Target: a mean nearest-neighbour distance of 2.1837 Å, within 0.0400 Å, among 15 crystals that contain indium. Each candidate is calculated separately with PBEsol in ABINIT 10.8.3. Here is the known mean atomic mass for every candidate:

```
candidate      structure  mean atomic mass (u)
Sc2InN3           I4/mmm                  41.1
InRh           CsCl type                 108.9
Sc3Ga2InN6          P2/m                  39.4
NbInO4              P2/c                  45.3
CaIn2Te4             I-4                 111.4
GaInSbAs          Pmn2_1                  95.3
ScAl2InO6           Imm2                  31.0
In2Sn       antifluorite                 116.1
GaInAs2             P3m1                  83.6
In3P2N              P3m1                  70.1
YGa2InO6              R3                  43.9
Al2InAs2P           P3m1                  58.3
GaIn2Sb2As          P3m1                 103.0
Al2InAsP2           P3m1                  50.9
SrInAs              P3m1                  92.5
```

Guide for the choice: in earlier results for crystals that contain indium, those with a higher mean atomic mass mostly also have a larger mean nearest-neighbour distance. I started with In2Sn, which gives a mean nearest-neighbour distance of 3.0802 Å. Too high. Going to a lower mean atomic mass, I picked Sc2InN3 (41.1 u), which gives 2.2166 Å. So this crystal is the one, and no further candidates need checking.